Screening crystals that contain palladium by net spin moment per atom

The aim is to find, among 9 crystals that contain palladium, one with a net spin moment per atom of 1.330 μB, within 0.040 μB. Candidates are calculated one by one with PBEsol in FLEUR MaX-R8.1. Each candidate's density of states near the Fermi level is already known from earlier calculations, as listed below.

```
candidate  structure  DOS within 0.2 eV of the Fermi level (states/eV per atom)
Fe3Pd4Pt        Pmmm                                                        0.8
Ni3Pd           Pmmn                                                        1.9
MnAlPd2      Heusler                                                        0.5
Fe3Pd3Pt2      P-4m2                                                        0.9
FeCo6Pd         Pmm2                                                        0.9
CoNiPdPt        Pmmm                                                        1.4
Ni5Pd2Pt      P4/mmm                                                        1.6
Fe2PdPt         Pmmm                                                        0.6
Fe2NiPd         P3m1                                                        1.0
```

The choice is guided by earlier results for crystals that contain palladium: where the density of states near the Fermi level is higher, the net spin moment per atom is mostly smaller.

1. Ni5Pd2Pt comes first. Its net spin moment per atom is 0.542 μB.
2. Too low. Next comes Fe3Pd4Pt, with a lower density of states near the Fermi level of 0.8 states/eV per atom. Result: 1.331 μB.

Fe3Pd4Pt meets the target with 1.331 μB, after two runs.